Searching crystals that contain scandium for a given maximum zone-centre phonon frequency without LO shift

Which of 10 crystals that contain scandium has a maximum zone-centre phonon frequency without LO shift of 544 cm⁻¹, to within 40 cm⁻¹? The maximum zone-centre phonon frequency without LO shift is calculated with MACE-MPA-0 in MACE, one candidate at a time. The mean nearest-neighbour distance of every candidate is already known from earlier calculations. The values are these.

| candidate | structure | mean nearest-neighbour distance (Å) |
|---|---|---|
| LuScNb2O8 | I-4m2 | 1.919 |
| Sc2CuAgS4 | I-4 | 2.410 |
| ScInO3 | R3 | 2.111 |
| NaScZr2O6 | Fm-3m | 2.244 |
| KScHf2O6 | Amm2 | 2.099 |
| LaScO3 | P2/m | 2.202 |
| SrSc4PbO8 | Amm2 | 2.163 |
| ScAgSi | P-62m | 2.688 |
| ScH2 | fluorite | 2.063 |
| YSc3B2N6 | Cm | 1.686 |

For crystals that contain scandium, earlier results link a larger mean nearest-neighbour distance with a lower maximum zone-centre phonon frequency without LO shift in most cases. That trend steers the choice of candidate. The search starts with SrSc4PbO8, whose maximum zone-centre phonon frequency without LO shift comes out at 600 cm⁻¹. Since the value is too high, LaScO3 is chosen for its larger mean nearest-neighbour distance of 2.202 Å. Its result is 551 cm⁻¹. The answer is LaScO3, at 551 cm⁻¹. Two runs were needed.